The goal is the pressure at which CoPt (WC type) has a mean nearest-neighbour distance of 2.6743 Å, to within 0.0010 Å. Runs use MEAM in LAMMPS. Runs are only possible at the settings 0, 2, 4, 6 and 8 GPa.

We start at 0 GPa and obtain 2.6814 Å. So far the result is too high. It is known that pressure usually brings the atoms closer together, so 4 GPa is the next setting to try. It gives 2.6661 Å.

The last two runs, joined by a straight line, point to about 1.9 GPa. The closest setting we can use is 2 GPa, giving 2.6736 Å. This matches the target of 2.6743 Å within tolerance. The search stops after three runs.